# Matching a required density of states near the Fermi level within crystals of space group C2/m

Which of 14 crystals of space group C2/m has a density of states near the Fermi level of 0.26 states/eV per atom, within 0.02 states/eV per atom? The density of states near the Fermi level is calculated with TPSS in VASP, one candidate at a time. Prior to these calculations, all structures were relaxed using r2SCAN.

The mean atomic mass of each candidate is already known and is listed below.

<table>
<tr><th>candidate</th><th>mean atomic mass (u)</th></tr>
<tr><td>AlCu</td><td>45</td></tr>
<tr><td>Zr2W3Si4</td><td>94</td></tr>
<tr><td>Si3C2</td><td>22</td></tr>
<tr><td>In2Co3Bi2</td><td>118</td></tr>
<tr><td>Zr2CN</td><td>52</td></tr>
<tr><td>Ni3Sn4</td><td>93</td></tr>
<tr><td>ZrHf3N4</td><td>85</td></tr>
<tr><td>Hf4ZnPt</td><td>162</td></tr>
<tr><td>IrTe2</td><td>149</td></tr>
<tr><td>Ta2Nb3N5</td><td>71</td></tr>
<tr><td>Ta5Ag3</td><td>154</td></tr>
<tr><td>Ta3NbC4</td><td>85</td></tr>
<tr><td>Ta2CN</td><td>97</td></tr>
<tr><td>TiTaC2</td><td>63</td></tr>
</table>

In earlier results for crystals of space group C2/m, the mean atomic mass and the density of states near the Fermi level mostly rise together: a higher mean atomic mass is accompanied by a higher density of states near the Fermi level. The choice of candidates follows this trend.

The search is begun with Zr2W3Si4, for which 0.55 states/eV per atom is obtained.

The value exceeds the target. Next, AlCu is chosen for its lower mean atomic mass (45 u), and 0.20 states/eV per atom is obtained.

A straight line through the last two results puts the target at a mean atomic mass of about 53 u. Of the candidates left, Zr2CN comes nearest, at 52 u. It gives 0.26 states/eV per atom.

The crystal looked for is thus identified, its result matching the target of 0.26 states/eV per atom.